Screening crystals that contain selenium for a target band gap

Sought here is a crystal among 8 crystals that contain selenium with a band gap of 1.0 eV, within 0.1 eV. Values come from PBE in PySCF, one candidate at a time. Relaxation of the structures had been done with r2SCAN+D3(BJ) ahead of these runs. Already known for every candidate is its mean atomic mass, given here.

| candidate | structure | mean atomic mass (u) |
|---|---|---|
| WMo2Te3Se3 | Cm | 110.6 |
| CuSe | P4/nmm | 71.3 |
| Mo2TeSe2S | P2_1/m | 84.9 |
| CuSe | P6_3/mmc | 71.3 |
| CuSe | rock salt | 71.3 |
| WSe2 | P6_3/mmc | 113.9 |
| MoTeSe | R3m | 100.8 |
| HfSe2 | CdI2 type | 112.1 |

The choice is guided by earlier results for crystals that contain selenium: where the mean atomic mass is higher, the band gap is mostly larger too.

A first calculation, for Mo2TeSe2S, returns 0.8 eV. Too low. Turning to a higher mean atomic mass, the next candidate is MoTeSe (100.8 u), which gives 0.7 eV. The result for MoTeSe moved away from the target, against the rule of thumb, so mean atomic mass is not all that counts. The search goes on. With the value too low, WSe2 is tried next for its higher mean atomic mass of 113.9 u. Result: 1.0 eV. This crystal is the one sought, matching 1.0 eV. The search ends after three runs.